Here we look for the biaxial strain in the (0001) plane at which the density of Al2O3 (R-3c) equals 4.047 g/cm³, within 0.005 g/cm³, based on LDA calculations in SIESTA. Runs are available only at the following settings: -0.5, 0, +0.5 and +1 %.

Starting at 0 %, the calculation gives 4.076 g/cm³. So far the result is too high. It is known that stretching a crystal usually lowers its density, which points the search toward +1 %. That run gives 4.015 g/cm³. The last two runs, joined by a straight line, give an estimate of about +0.48 %. The next run therefore goes to +0.5 %, the nearest available setting, giving 4.045 g/cm³. That falls within the tolerance, which completes the search in three runs.